My question here is simple: what biaxial strain in the (110) plane brings the volume per atom of AlNi (CsCl type) to 11.90 Å³, give or take 0.03 Å³? To find out, I ran PBE calculations in VASP. I could only run the calculations at -3, -2, -1 and 0 %, so the answer has to come from those settings.

My first run, at 0 %, gives 12.09 Å³. So far the value was too high. It is well established that stretching a crystal usually gives it more volume, so the next setting to try was −1 %, and it gave 11.92 Å³. This is within the tolerance, so the search is over.